## Surface energy of AlCuS2 (I-42d) as a function of thickness of a film with (110) faces

We search for the thickness of a film with (110) faces that brings the surface energy of AlCuS2 (I-42d) to 0.509 J/m² within 0.001 J/m², using MACE-MPA-0 in MACE. We can run calculations only at 3.8, 5.7, 7.5 and 9.4 Å.

Starting at 7.5 Å, the result is 0.506 J/m². That is too low, and one run does not show which way to go, so the second run uses 3.8 Å. It gives 0.409 J/m². The change goes the wrong way. The next run, at 9.4 Å on the other side, gives 0.509 J/m². This is close enough to 0.509 J/m² to meet the tolerance, so no further runs follow.